Among 10 crystals that contain bismuth, one with a formation energy of -1.6401 eV/atom within 0.0700 eV/atom is the goal. We compute the formation energy candidate by candidate with PBEsol in the unnamed plane-wave code. For each candidate, earlier calculations already provide the volume per atom. The following table summarises these values.

```
candidate            volume per atom (Å³)
SrBiSbO6 (P312)                    15.231
AuBi (NiAs type)                   25.011
AuPtSn6Bi2 (C2)                    25.293
NbBiO4 (P-1)                       13.482
In2Co3Cu3Bi2 (Pmm2)                16.770
Bi8Te3SeO8 (C2/m)                  19.478
AlGa3Bi3P (Pmm2)                   28.460
Li3Bi (Fm-3m)                      18.395
AlIn2BiAs2 (Cm)                    29.042
InSnBi (I4mm)                      27.583
```

Earlier results indicate that, within crystals that contain bismuth, the formation energy is mostly higher where the volume per atom is larger. This trend guides the selection. A calculation for InSnBi, the first candidate, yields 0.0303 eV/atom. That is too high, so the next candidate has a smaller volume per atom: SrBiSbO6, at 15.231 Å³. It gives -1.6854 eV/atom. This crystal fits the target of -1.6401 eV/atom, and the search concludes after two runs in total.